Crystals of space group P-6m2: screening by volume per atom

The volume per atom of 11 crystals of space group P-6m2 is calculated one by one with PBE in VASP until one comes to 15.9 Å³ within 0.7 Å³.

Each candidate with its known mean atomic mass:

```
candidate  mean atomic mass (u)
Ti5Si                      44.6
C                          12.0
ScAl3N3                    24.0
Ti2SeS                     51.7
AlSi2Cl                    29.7
InBiSe4                   106.6
LiCl                       21.2
Ru3B5                      44.7
Mg4Ge3N                    41.1
In2Te2O                   100.2
B3C2                       11.3
```

Within crystals of space group P-6m2, earlier data link a higher mean atomic mass with a larger volume per atom in most cases. This guides the choice, and the rule is not applied beyond crystals of space group P-6m2. C comes first and gives 5.7 Å³. The next candidate, Ru3B5, has a higher mean atomic mass of 44.7 u and gives 9.3 Å³. The last two results, joined by a straight line, point to a mean atomic mass of about 104.6 u. Of the remaining crystals, InBiSe4 (106.6 u) is nearest, with 25.7 Å³. This is too high, so a crystal with a lower mean atomic mass is next: Ti2SeS, with 51.7 u. It gives 16.0 Å³. The search stops here, since this crystal meets the target. Total: four runs.